# Finding a crystal with the wanted density among crystals of three elements

I looked for a crystal among 12 crystals of three elements with a density of 4.6 g/cm³, give or take 0.3 g/cm³. Each candidate was calculated in turn with MACE-MPA-0 in MACE.

The table below lists the mean atomic mass of each candidate, which was already known.

```
candidate  structure  mean atomic mass (u)
Au2PdSn        F-43m                 154.8
CaOsSe3       I4/mcm                  93.4
Sc6TiTe2       P-62m                  63.6
Ca4ZnO5       I4/mmm                  30.6
NbWC          P4/nmm                  96.3
ScCN            C2/m                  23.7
RuAsP         Pmn2_1                  69.0
Zn4Te3Se       I-42m                  90.4
Al2InAs3        P3m1                  65.6
Ti3PtSi4        Amm2                  56.4
AlInP2         P-4m2                  50.9
Rb4ZrSe4       P-43m                  83.2
```

I chose the next candidate using a trend from earlier results for crystals of three elements: where the mean atomic mass is higher, the density is mostly higher as well.

For ScCN, the first one I calculated, the density is 3.5 g/cm³. Since the result is below the target, I picked Ca4ZnO5, with a higher mean atomic mass of 30.6 u. Its result is 3.8 g/cm³. To bring the value up I chose AlInP2, with a higher mean atomic mass (50.9 u). It gives 3.6 g/cm³. AlInP2 did not follow the rule of thumb and moved away from the target, so mean atomic mass alone does not decide it. The search goes on. Since the result is below the target, I picked Sc6TiTe2, with a higher mean atomic mass of 63.6 u. Its result is 4.5 g/cm³. That matches the target of 4.6 g/cm³ within the tolerance, so this crystal is the one, found after four runs.